**MoTe2 (P6_3/mmc): the biaxial strain in the (0001) plane for a given density**

This search looks for the biaxial strain in the (0001) plane that gives MoTe2 (P6_3/mmc) a density of 8.09 g/cm³ ± 0.02 g/cm³. The runs are made with LDA in CP2K. Results can be obtained at -2, -1, 0, +1 and +2 % only.

The first run, at 0 %, gives 7.84 g/cm³.
So far the value is too low. It is known that stretching a crystal usually lowers its density. This points to -1 % as the next setting. The result is 7.96 g/cm³.
A linear estimate from the last two runs puts the target at about -2.1 %. The closest setting on offer is -2 %. It gives 8.08 g/cm³.
The result is close enough to the target. No further runs are needed.